Among 11 crystals that contain nickel, the task is to find one with a volume per atom of 12.759 Å³, within 0.100 Å³. The volume per atom is calculated with SevenNet-0 in SevenNet 0.13.0, one candidate at a time. Each candidate's mean atomic mass is already available and is shown in the table below.

```
candidate              mean atomic mass (u)
AlNi4As3 (P-3m1)                       60.8
In2Co2NiAu (P3m1)                     100.5
ScNiBi (half-Heusler)                 104.2
NiCu2Rh2 (Immm)                        78.3
Ni2PdRuGe4 (Pm)                        76.9
Ti4Co3Ni5Sn4 (P-43m)                   71.0
Co2Ni2PdPt (P3m1)                      89.5
Al8Co3Ni2Cu3 (Pmm2)                    43.8
AlNi12Si2Ge (I4/mmm)                   53.8
ZrVNiSi2 (I-4m2)                       51.4
NiIr3Si4 (Pm)                          93.5
```

In earlier results for crystals that contain nickel, the mean atomic mass and the volume per atom mostly rise together, so that a higher mean atomic mass tends to mean a larger volume per atom. The candidates are picked with this in mind. The search begins with In2Co2NiAu. Its volume per atom is 15.181 Å³. That is too high. A candidate with a lower mean atomic mass is needed, so NiCu2Rh2 (78.3 u) comes next and gives 12.753 Å³. This crystal meets the requirement, and the search ends here.